At what biaxial strain in the (100) plane does W2Mo2Te5Se2S (Cm) reach a volume per atom of 22.7 Å³, within 0.1 Å³? I addressed this with a series of r2SCAN+rVV10 calculations in the unnamed plane-wave code. Calculations can be carried out only at the following settings: -2.4, -1.2, 0, +1.2 and +2.4 %.

I started the search at 0 %, which gave 23.5 Å³. It is known that stretching a crystal usually gives it more volume. As my value so far was too high, I moved to -1.2 %, where the calculation gave 23.1 Å³.

A linear estimate from the last two runs places the target near -2.4 %. I therefore ran at -2.4 %, the closest setting available, and obtained 22.6 Å³. With this value inside the tolerance, I stopped the search after three runs in total.